### Which of the crystals of space group P4/nmm that contain oxygen has the mean nearest-neighbour distance I want?

My aim was a crystal with a mean nearest-neighbour distance of 2.26 Å, within 0.02 Å, chosen from 9 crystals of space group P4/nmm that contain oxygen. I calculated each candidate's mean nearest-neighbour distance in turn with PBE+D3 in CP2K.

For every candidate, the mean atomic mass is already known:

```
candidate  mean atomic mass (u)
Bi2S2O                     99.6
MgSnO2                     43.8
LiHO                        8.0
CuBiTeO                   104.0
CuSnO2                     53.6
LaCuSeO                    74.4
CdSnO2                     65.8
SnO                        67.4
PbO                       111.6
```

To pick the next candidate, I leaned on a pattern seen in earlier results for crystals of space group P4/nmm that contain oxygen: where the mean atomic mass is higher, the mean nearest-neighbour distance is mostly larger as well.

First up is CuSnO2, with a mean nearest-neighbour distance of 2.04 Å. That is too low, so next comes a crystal with a higher mean atomic mass: LaCuSeO, with 74.4 u. It gives 2.45 Å. By a straight line through the last two points, the target should lie at a mean atomic mass near 64.8 u. I chose CdSnO2 (65.8 u) and got 2.25 Å. That value is what I was looking for, so the search ends with this crystal.